Setting the density of WN (WC type) by means of biaxial strain in the (0001) plane

The task is to find the biaxial strain in the (0001) plane at which the density of WN (WC type) reaches 16.087 g/cm³, within 0.030 g/cm³. Calculations with WC in SIESTA 5.4.2 answer this. Calculations are available only at -1, 0, +1 and +2 %.

At +2 %, the first run gives 15.709 g/cm³. A result that is too low calls for a change of setting. The change is chosen because stretching a crystal usually lowers its density. 0 % is taken next. It yields 16.106 g/cm³. The result matches the target of 16.087 g/cm³ within the tolerance. No further run is needed.